### Searching crystals of space group I-4m2 for a target band gap

Goal: find among 11 crystals of space group I-4m2 one with a band gap of 1.096 eV within 0.100 eV. Candidates are calculated one after another using LAK in VASP. For each candidate, the formation energy is already known from earlier calculations. The values are:

| candidate | formation energy (eV/atom) |
|---|---|
| Si5Sn | 0.123 |
| Ga3As2P | -0.507 |
| Mg5SeS4 | -1.640 |
| Hf2SiGeO8 | -3.241 |
| Al5AsP4 | -0.721 |
| Ga5As4P | -0.498 |
| HfTiSi2O8 | -3.315 |
| Si5Ge | 0.017 |
| In5AsP4 | -0.464 |
| Mg5Te3Se2 | -1.128 |
| Ga5AsP4 | -0.556 |

Known trend for crystals of space group I-4m2: as formation energy rises, band gap mostly falls. The choice of candidates follows this.

The search starts with Al5AsP4, which gives 2.266 eV.

The value is too high, so the search moves to a higher formation energy. Si5Sn has 0.123 eV/atom, and its result is 0.794 eV.

A straight line through the last two results puts the target at a formation energy of about -0.050 eV/atom. Si5Ge comes nearest among those left, at 0.017 eV/atom. It gives 1.130 eV.

The target was 1.096 eV. This crystal meets it. No further candidates are needed.